### Solving for pressure: the lattice parameter c of In8Te6SeS (Cmm2)

For In8Te6SeS (Cmm2), we search for the pressure at which the lattice parameter c equals 11.82 Å within 0.03 Å. All runs use r2SCAN in VASP. The set of possible settings consists of 0, 1, 2 and 3 GPa and nothing in between.

The first run, at 0 GPa, gives 12.00 Å. The current result is too high. We use the fact that pressure usually shortens the lattice parameters and choose 2 GPa as the next setting. This run gives 11.62 Å. The last two runs, joined by a straight line, reach the target near 0.9 GPa. The run at 1 GPa, the nearest setting, returns 11.81 Å. With this run the target 11.82 Å is met within the tolerance. The search is complete after three runs.